**Finding a target c-axis phonon-limited resistivity at 300 K among crystals that contain titanium**

We search 17 crystals that contain titanium for a c-axis phonon-limited resistivity at 300 K of 43.0 μΩ cm, within 3.0 μΩ cm. Each candidate is calculated in turn with PBEsol in the unnamed code.

For each candidate, the Fermi velocity is known from earlier work. The table collects these results.

```
candidate	structure	mean Fermi velocity (×10⁵ m/s)
TiAl2Co	P4/mmm	3.117
Ti2CN	R3m	4.047
TiIr2W	P4/mmm	4.206
TiTaC2	P-4m2	5.508
Ti2AlC	R3m	4.069
HfTiB2	P4/mmm	6.154
TiNbAl2	I4/mmm	3.952
HfTiGe2	P4/mmm	3.530
TiAl2Ir	I-4m2	4.396
Ti2AlN	R3m	3.480
Ti2AlCu	P4mm	2.401
TiTaSi2	P4/mmm	4.160
TiAlMo2	P4/mmm	3.891
Ti2AlAg	P3m1	2.626
ZrTiC2	P4/mmm	4.830
Ti2AlW	P4/mmm	3.883
TiCuAg	P3m1	3.371
```

In earlier results for crystals that contain titanium, the Fermi velocity and the c-axis phonon-limited resistivity at 300 K mostly move in opposite directions. A higher Fermi velocity thus points to a lower c-axis phonon-limited resistivity at 300 K. This guides the choice.

The first candidate is ZrTiC2. Its c-axis phonon-limited resistivity at 300 K comes out at 20.6 μΩ cm.

The result is too low. We turn to a lower Fermi velocity and choose TiAl2Ir (4.396 ×10⁵ m/s). It yields 23.1 μΩ cm.

Too low. The next candidate should have a lower Fermi velocity. TiTaSi2, at 4.160 ×10⁵ m/s, gives 42.2 μΩ cm.

This is the crystal that was sought.